**A crystal with a prescribed substitution energy from among point defects in crystals that contain magnesium**

Which of 10 point defects in crystals that contain magnesium reaches a substitution energy of 3.990 eV, within 0.100 eV? To answer this, I computed the substitution energy of one candidate at a time with r2SCAN in VASP. The change in volume per atom of every candidate is known from earlier calculations and is given in the following table.

```
candidate   crystal structure                      defect  change in volume (%)
MgMoO4                   P2/c   V-doped, cell of 24 atoms                  −1.2
Mg2ZnCdS4                 R3m  Sb-doped, cell of 32 atoms                   2.6
MgZnSe2                 I-42d  Ag-doped, cell of 32 atoms                   0.1
RbMgBO3              P6_3/mmc  Ge-doped, cell of 36 atoms                   5.3
MgSc2S4                spinel   Y-doped, cell of 28 atoms                   1.7
Li2Mg2BiAs              P-4m2  In-doped, cell of 24 atoms                   2.1
Mg3ZnGe2O8               R-3m  Sb-doped, cell of 28 atoms                   4.0
MgZnCdO3               P2_1/m  Cu-doped, cell of 24 atoms                  −2.4
Mg2Cd3Ag3               P-6m2  In-doped, cell of 24 atoms                   0.8
Sr5Mg                     R32  La-doped, cell of 24 atoms                  −1.9
```

Among point defects in crystals that contain magnesium, a larger change in volume per atom has in earlier calculations mostly gone together with a higher substitution energy, and I relied on this to choose the next candidate. I started the search with Cu-doped MgZnCdO3, whose substitution energy came out as 1.271 eV. That is too low. Moving to a larger change in volume per atom, I calculated In-doped Li2Mg2BiAs, whose change in volume per atom is 2.1 %, and found 1.549 eV. Since the result is below the target, the next candidate was Ge-doped RbMgBO3, with a larger change in volume per atom of 5.3 %. This gave 4.012 eV. With this result inside the tolerance, I identified this crystal as the one sought.